# Target mean nearest-neighbour distance for Fe2CoPt2Ir3 (Pmm2) and the biaxial strain in the (010) plane that gets there

This search looks for the biaxial strain in the (010) plane giving Fe2CoPt2Ir3 (Pmm2) a mean nearest-neighbour distance of 2.5870 Å, with a tolerance of 0.0040 Å. Each run is a PBEsol calculation in VASP 6.6.1. Runs can only be done at -3, -2, -1 and 0 %. Nothing in between is available.

A first calculation at 0 % comes out at 2.6067 Å. −2 % was chosen next because stretching a crystal usually moves its atoms apart and the last value was too high. It comes out at 2.5607 Å.

On a straight line through the last two results, the target would lie at about −0.9 %. The nearest setting to hand is −1 %. It gives 2.5865 Å. Inside the tolerance, so no further runs are needed. Three runs in all.